We searched 10 crystals that contain aluminium for one with a formation energy of -0.43 eV/atom, to within 0.07 eV/atom. Candidates were calculated one after the other with PBE in VASP. The table below lists the mean atomic mass of each candidate, which is already known.

| candidate | mean atomic mass (u) |
|---|---|
| Al3Ga5N8 (Cm) | 33.9 |
| Al3CoN (R3m) | 30.8 |
| Al4Ni15Sn (P4/mmm) | 55.4 |
| Sc2TiAlO6 (R32) | 26.1 |
| Al2GaNi2Pb5 (Imm2) | 127.7 |
| Sc6AlN7 (R-3m) | 28.2 |
| AlNi2Sb (P4mm) | 66.5 |
| Ti4Al7Co (Pmmm) | 36.6 |
| AlIr3 (P-3m1) | 150.9 |
| LiAl2FeNi2 (Pm) | 39.0 |

In earlier results for crystals that contain aluminium, the mean atomic mass and the formation energy mostly rise together, so that a higher mean atomic mass goes with a higher formation energy. We use this to pick candidates. We started with Al2GaNi2Pb5, which gives 0.07 eV/atom. This is too high, so the next candidate should have a lower mean atomic mass. We chose AlNi2Sb, with a mean atomic mass of 66.5 u, which gives -0.21 eV/atom. Too high a value calls for a lower mean atomic mass. The next candidate is Al4Ni15Sn, at 55.4 u, and it gives -0.38 eV/atom. With this result, the crystal is identified after three runs.